### Adjusting thickness of a film with (001) faces to reach a chosen ionisation energy in MgC2 (I4/mmm)

The question is at which thickness of a film with (001) faces the ionisation energy of MgC2 (I4/mmm) comes to 6.887 eV, within 0.006 eV. The runs use PBE in CP2K. These calculations start from structures relaxed with another method, r2SCAN. Calculations can be done at 8.4, 11.2, 14.1 and 16.9 Å and at no other setting.

The search starts at 11.2 Å. The result is 6.917 eV. This is too high. The direction is not yet known, so a second run is made at 14.1 Å. It gives 6.885 eV. The result is close enough to the target. No further run is needed.